For SnBr4 (P2_1/c), the pressure was sought at which the calculated band gap equals 1.811 eV within 0.020 eV. All runs used LDA in GPAW 26.7.0. Structural relaxation had been carried out separately with r2SCAN+D3(BJ), prior to the calculations reported here. Only the settings 0, 2, 4 and 6 GPa were accessible in the calculations.

The first run, at 0 GPa, gives 2.287 eV. Here the opening run sat at a limit of the range and came out too high. The search therefore turns to the remaining side, where 2 GPa gives 2.028 eV. Next, 4 GPa is chosen as the available setting nearest to 3.7 GPa, where a straight line through the last two results meets the target. It gives 1.898 eV. From a straight line through the two most recent results, the target should be met at roughly 5.3 GPa. At 6 GPa, the nearest available setting, the result is 1.804 eV. That is close enough to 1.811 eV, and the search concludes after four runs.